I looked for a crystal among 14 crystals of three elements with a band gap of 4.35 eV, within 0.20 eV, calculating the band gap for one candidate at a time with HSE06 in the unnamed code. Prior to these calculations, the crystal structures were relaxed with PBE.

Each candidate's mean atomic mass is known in advance, as shown in the table below.

\begin{tabular}{lr}
\hline
candidate & mean atomic mass (u) \\
\hline
MgZnSe2 (P3m1) & 61.9 \\
GdGaO3 (R3c) & 55.0 \\
AlBiO3 (R3m) & 56.8 \\
SiSn3Se8 (Pmmm) & 84.7 \\
HfSiO4 (Cmmm) & 45.1 \\
ZrTi3O8 (Cm) & 30.2 \\
LaScO3 (I4/mcm) & 46.4 \\
HgPbS2 (I4/mcm) & 118.0 \\
ScAlN2 (Pmc2\_1) & 25.0 \\
AlIn2N3 (P3m1) & 49.8 \\
Na3PO4 (I-42m) & 20.5 \\
NaTaO3 (Amm2) & 50.4 \\
YGa2N3 (Cmcm) & 45.1 \\
GaAlAs2 (P-4m2) & 61.6 \\
\hline
\end{tabular}

For crystals of three elements, earlier calculations show that the band gap mostly falls as the mean atomic mass rises: a higher mean atomic mass usually comes with a smaller band gap. This guided my choice.

Starting with NaTaO3, I obtain 3.74 eV.

The value is below the target. Moving to a lower mean atomic mass, I calculated YGa2N3, whose mean atomic mass is 45.1 u, and found 1.73 eV.

The result of YGa2N3 departs from the expected trend and moves away from the target, so more than the mean atomic mass is involved. The search went on. To raise the result, I turned to Na3PO4, which has a lower mean atomic mass of 20.5 u. Its result is 5.49 eV.

Linearly, the last two results suggest a mean atomic mass of roughly 28.0 u. The nearest remaining candidate, ZrTi3O8 (30.2 u), gives 4.37 eV.

With this result, the crystal meets the target value 4.35 eV, and no further candidates were needed.